I looked for a crystal among 12 crystals of space group C222 with a volume per atom of 24.819 Å³, give or take 0.700 Å³. Each candidate was calculated in turn with PBE in GPAW 26.7.0.

Known mean atomic mass of the candidates:

\begin{tabular}{lr}
\hline
candidate & mean atomic mass (u) \\
\hline
Ta2NbAl6 & 68.52 \\
In2SbAs & 106.58 \\
Hf3TiO8 & 59.28 \\
Cr2MoGe6 & 70.64 \\
Nb2WGe6 & 89.49 \\
AgPdSn8 & 116.40 \\
AlGaIn4As6 & 83.79 \\
AuBi8Sb & 199.06 \\
V2WGe6 & 80.17 \\
Ta2WGe6 & 109.06 \\
HfTa2Si6 & 78.77 \\
AuHgPb8 & 205.52 \\
\hline
\end{tabular}

Among crystals of space group C222, a higher mean atomic mass has mostly gone with a larger volume per atom in earlier results, so I let that guide which candidate to try.

1. For Ta2WGe6, the first one I calculated, the volume per atom is 16.091 Å³.
2. Since the result is below the target, I picked AuBi8Sb, with a higher mean atomic mass of 199.06 u. Its result is 32.305 Å³.
3. Since the result is above the target, I picked AgPdSn8, with a lower mean atomic mass of 116.40 u. Its result is 25.559 Å³.

After three runs, the search ends without a match. Going by the results so far and the rule I used to pick candidates, the crystal I am after should have a mean atomic mass between 109.06 u and 116.40 u, but none of the untried candidates falls in that range. The closest I got was AgPdSn8, at 25.559 Å³.